Question for this entry: which of the 12 crystals that contain lead reaches a minimum direct gap of 1.28 eV (within 0.10 eV)? Each candidate gets its own HSE06 calculation in VASP 6.6.1. The crystal structures had been relaxed with rev-vdW-DF2 before these calculations. Known beforehand for all candidates: the mean atomic mass, as follows.

```
candidate   structure  mean atomic mass (u)
TaPb3PO8          R3m                  74.0
CdPbO2           P4mm                  87.9
Sc2Pb2Se5       P-3m1                  99.9
PbSb2Te2S2        R3m                 110.0
Pb4Se3S          Pmm2                 137.2
PbSe             Cmcm                 143.1
Pb2TeSe        P4/mmm                 155.2
GePbO2         P4/nmm                  78.0
PbAs2Se5C        P3m1                  84.9
Pb8Se5S3           Pm                 134.3
ZnPbSe2         P-6m2                 107.6
SnPbCl4          C2/m                  78.0
```

Earlier results for crystals that contain lead show that those with a higher mean atomic mass mostly have a smaller minimum direct gap. I use this to choose the next candidate.

I started with Pb2TeSe and got 0.58 eV. Below target. Next candidate: PbSe, mean atomic mass 143.1 u, which is lower. It gives 1.29 eV. This is within tolerance, so the search ends here after two runs.